**Finding the biaxial strain in the (010) plane that gives SrTiAl2O6 (Imm2) the wanted band gap**

At which biaxial strain in the (010) plane does the band gap of SrTiAl2O6 (Imm2) reach 2.173 eV, within 0.004 eV? We answer this with calculations using PBE in GPAW 26.7.0. Only the settings -3, -2, -1 and 0 % can be used for the runs, so we have to pick from this list.

At 0 %, the first calculation gives 2.120 eV. Here is what we know so far: the first run used the end of the range, and its value is too low. The remaining settings all lie on one side of it. Trying -2 % next, we get 2.171 eV. We have hit the target of 2.173 eV closely enough, so no more runs are needed. In total the search took two runs.